Determination of the share of Ir replaced by Ni that gives Ir (fcc) a prescribed density

Calculations with PBE in GPAW are used to find the share of Ir replaced by Ni at which the density of Ir (fcc) comes to 22.416 g/cm³, allowing a deviation of 0.700 g/cm³. The available settings are restricted to 0, 25, 50 and 100 %, and no intermediate values can be computed.

The search begins at 100 %, where the value obtained is 8.936 g/cm³. The first run used a setting at one end of the available range, and its result was too low. Only settings on one side therefore remain, and the next run uses 25 %, which gives 19.162 g/cm³.

A straight line through the last two runs reaches the target at about 1 %. The nearest available setting is 0 %, which gives 22.074 g/cm³. This result agrees with the target of 22.416 g/cm³ within the tolerance, and the search ends after three runs.